For ReMo2S6 (P3m1), I determine with PBE+D3(BJ) calculations in VASP the pressure at which the lattice parameter c comes to 17.55 Å within 0.02 Å. Calculations were feasible at 0, 1, 1.5 and 2 GPa and at no other setting.

A first calculation at 0 GPa results in 17.86 Å. At this point my result was too high. It is known that pressure usually shortens the lattice parameters, so the next setting I chose was 1.5 GPa, and it yielded 17.56 Å. The result agrees with 17.55 Å within the tolerance, which concluded the search. In total I made two runs.